**Searching crystals of space group P6_3/mmc that contain nitrogen for a given elastic constant C12**

We search 13 crystals of space group P6_3/mmc that contain nitrogen for an elastic constant C12 of 152.25 GPa, allowing 6.00 GPa. The candidates are calculated one after another with PET-OMat-S, using UPET 0.3.1. From earlier calculations we know the formation energy of each candidate. These values are collected below.

| candidate | formation energy (eV/atom) |
|---|---|
| VWN2 | -0.7600 |
| YTi2N | -0.7824 |
| NbMoN2 | -0.7918 |
| ZrWN2 | -0.8237 |
| MgVN2 | -0.9966 |
| CrMoN2 | -0.4985 |
| TaN | -1.0843 |
| Zr2AlN | -1.1291 |
| Ti2AlN | -1.2030 |
| RuMoN2 | -0.0128 |
| VCrN2 | -0.9036 |
| Hf2AlN | -1.1093 |
| MgCrN2 | -0.7486 |

For crystals of space group P6_3/mmc that contain nitrogen, earlier results show that formation energy and elastic constant C12 mostly rise together: a higher formation energy usually means a higher elastic constant C12. The choice follows from this.

The search starts with Ti2AlN, which gives 63.54 GPa.

Too low. A higher formation energy should help, so the next candidate is MgCrN2, with a formation energy of -0.7486 eV/atom. It gives 168.55 GPa.

From a straight line through the two latest results, we expect the target near a formation energy of -0.8191 eV/atom. The nearest remaining candidate is ZrWN2, with -0.8237 eV/atom, which gives 170.68 GPa.

With ZrWN2, the value moved away from the target instead of towards it. This shows that the formation energy does not settle the matter alone, and the search continues. Since the value is too high, we choose MgVN2, whose formation energy is lower, at -0.9966 eV/atom. Its result is 150.44 GPa.

No further crystals need to be checked, since this one is within the tolerance of the target.